**Screening of crystals of space group Pmmm for a target density of states near the Fermi level**

Which of 13 crystals of space group Pmmm has a density of states near the Fermi level of 0.77 states/eV per atom, within 0.02 states/eV per atom? Candidates were calculated one at a time using RPBE in SIESTA 5.4.2. The geometries used were taken from prior relaxations with PBEsol.

For all candidates, the mean atomic mass was available beforehand, as listed below.

| candidate | mean atomic mass (u) |
|---|---|
| Fe2PdRu | 79.8 |
| MnFe3Co2Pt2 | 91.3 |
| Mn2FeNi3 | 57.0 |
| ZrTaV2Si4 | 60.8 |
| Fe2CoPd | 69.3 |
| MnFe3Ni2Pt2 | 91.3 |
| AlCuRe2 | 115.7 |
| HfTaV2Si4 | 71.7 |
| MnFe3Pd2Pt2 | 103.2 |
| Hf2TiNbN4 | 69.2 |
| Mn2AlCu | 50.1 |
| Ti2TaAl3 | 59.6 |
| TaNbV2Si4 | 61.0 |

Among crystals of space group Pmmm, earlier data showed mean atomic mass and density of states near the Fermi level mostly rising together: a higher mean atomic mass usually meant a higher density of states near the Fermi level. Candidates were picked accordingly.

The search started with MnFe3Pd2Pt2, which gave 0.95 states/eV per atom. Since the value exceeded the target, Fe2PdRu was chosen for its lower mean atomic mass of 79.8 u. The result was 1.06 states/eV per atom. Fe2PdRu did not follow the rule of thumb: its result moved away from the target. The mean atomic mass alone was therefore not decisive, and further candidates were calculated. To bring the value down, a lower mean atomic mass was needed. Mn2AlCu, at 50.1 u, was calculated and returned 0.75 states/eV per atom. This crystal fulfilled the target, 0.77 states/eV per atom, and the search ended after three runs.